Calculations with PET-OMAD-S in UPET 0.3.1, made for one candidate at a time, are used to identify which of 11 crystals of three elements has a maximum zone-centre phonon frequency without LO shift of 323.7 cm⁻¹, within 20.0 cm⁻¹. For all candidates, the mean atomic mass is known already, as listed here.

| candidate | mean atomic mass (u) |
|---|---|
| TiTaGe2 (Pmmm) | 93.5 |
| Mg2FeH6 (Fm-3m) | 12.3 |
| Sr6ZrO8 (Fm-3m) | 49.7 |
| ZnRu2Si (P4/mmm) | 73.9 |
| AgPtIr3 (R3m) | 175.9 |
| ZrMoN2 (R-3m) | 53.8 |
| CaTiO3 (R-3) | 27.2 |
| MgScAg2 (Heusler) | 71.3 |
| Cs2PdF6 (Fm-3m) | 54.0 |
| TiTaRe2 (Pmmm) | 150.3 |
| Al2BP3 (P3m1) | 26.3 |

Previous results show a trend within crystals of three elements: a higher mean atomic mass mostly goes with a lower maximum zone-centre phonon frequency without LO shift. The search uses this to choose.

As a starting point, CaTiO3 is calculated, giving a maximum zone-centre phonon frequency without LO shift of 681.2 cm⁻¹.

Because the last result is too high, ZnRu2Si is chosen next for its higher mean atomic mass, 73.9 u. It yields 327.2 cm⁻¹.

In total two runs were needed to find the crystal that was looked for.